Target: an electron affinity of 4.35 eV, within 0.04 eV. Candidates: 10 single layers that contain sulfur. Method: PW91 in GPAW 26.7.0, one candidate per run. All calculations start from structures relaxed earlier with PBE.

From earlier calculations, the band gap is known for each candidate. The values are:

```
candidate     band gap (eV)
PtS2                  1.730
GaInS2                1.801
VReS4                 1.058
Pt3Se2S4              1.574
Nb2InBiSe4S4          0.386
Pt3Se4S2              1.463
Sb2S3                 1.202
TaReS4                1.114
ZrSnS4                0.311
GeBiSbS4              1.007
```

The search is guided by earlier results for single layers that contain sulfur, in which a larger band gap mostly came with a smaller electron affinity. The first candidate is VReS4. Its electron affinity comes out as 4.55 eV. The result exceeds the target. Next comes Sb2S3, whose band gap is larger at 1.202 eV. Result: 4.36 eV. This crystal is the one sought, and the search stops after two runs.